At what biaxial strain in the (001) plane does the minimum direct gap of BaCaTi2O6 (P4/mmm) come to 2.136 eV, within 0.006 eV? To answer this, we carried out PBEsol calculations with Quantum ESPRESSO 7.5. Runs could be performed only at -1.5, 0, +1.5 and +3 %.

Starting at 0 %, we obtain 2.102 eV.

This is too low, and a single run does not show in which direction to move, so a second run was made at +3 %. It gives 2.014 eV.

A straight line through the last two runs reaches the target at about -1.2 %. The nearest available setting is -1.5 %, which gives 2.139 eV.

This is within the tolerance, so the search is complete.